# Finding a crystal with a set effective hole mass among crystals of space group P3m1

Which of 10 crystals of space group P3m1 has an effective hole mass of 0.38 mₑ, within 0.02 mₑ? The effective hole mass is calculated with PBEsol+D3(BJ) in GPAW, one candidate at a time. All crystal structures had been relaxed with PBEsol before these calculations.

Previous calculations provide the minimum direct gap for each candidate, shown in the table.

| candidate | minimum direct gap (eV) |
|---|---|
| Al2InAs3 | 0.797 |
| BeCdSeS | 0.947 |
| Al2BAs2P | 0.607 |
| ZnBeS2 | 3.138 |
| CaBeSeS | 1.589 |
| CaMg2BiAs | 0.466 |
| Al2InP3 | 1.842 |
| MgBeCd2Te4 | 1.188 |
| ZnCdSnTe3 | 1.129 |
| Al2InSb3 | 0.656 |

In earlier results for crystals of space group P3m1, minimum direct gaps and effective hole masses mostly rise together: a larger minimum direct gap, a larger effective hole mass. The selection follows this trend. The calculation for BeCdSeS, the first candidate, yields 0.34 mₑ. Since that is too low, ZnCdSnTe3, with a larger minimum direct gap of 1.129 eV, is next. Result: 0.39 mₑ. It meets the target 0.38 mₑ, and the search ends with this crystal.